The share of S replaced by Se at which Mg2TeS (P-6m2) reaches a given lattice parameter c

The runs below search for the share of S replaced by Se that gives Mg2TeS (P-6m2) a lattice parameter c of 6.61 Å, allowing 0.01 Å either way. They were done with PBE in VASP. Within this data set, results can only be looked up at 0, 33.3, 66.7 and 100 %.

The first setting tried is 100 %, and the result is 6.70 Å. The first run used a setting at one end of the available range, and its value came out too high. Only settings on one side of it remain, so the next run uses 66.7 %. It gives 6.67 Å. Drawing a straight line through the last two results puts the target near 0 %. The closest setting that can be used is 0 %, and it gives 6.61 Å. This is within the tolerance, and the search ends after three runs.